The question is at which number of layers the minimum direct gap of GaSe (R3m) reaches 1.307 eV. A tolerance of 0.050 eV is allowed. Calculations with PBE in GPAW 26.7.0 answer it. The crystal structures were relaxed beforehand with rev-vdW-DF2. Only the following settings can be computed: 1, 2, 3 and 4 layers.

At 1 layer, the first run yields 2.113 eV. An extreme setting was tried first. The value there is too high. Only one direction is left open. Setting 3 layers is run next. It yields 1.280 eV. This is close enough. The search is complete after two runs.